At which share of Ca replaced by Sr does the shear modulus of Ca3SbN (Pm-3m) come to 53 GPa, within 1 GPa? I tried to answer this with PBEsol calculations in Quantum ESPRESSO 7.5. I could only run the calculations at 0, 33.3, 66.7 and 100 %, so the answer has to come from those settings.

I began with 100 %, which gives 42 GPa.

Because I had started at an extreme setting and fallen short, there was only one direction left to go. I moved to 66.7 % and obtained 44 GPa.

Right direction, not far enough. The next run, at 33.3 %, gives 48 GPa.

I moved the right way but fell short, so next came 0 %, which gives 53 GPa.

That is close enough to the target of 53 GPa, so the search ends after four runs.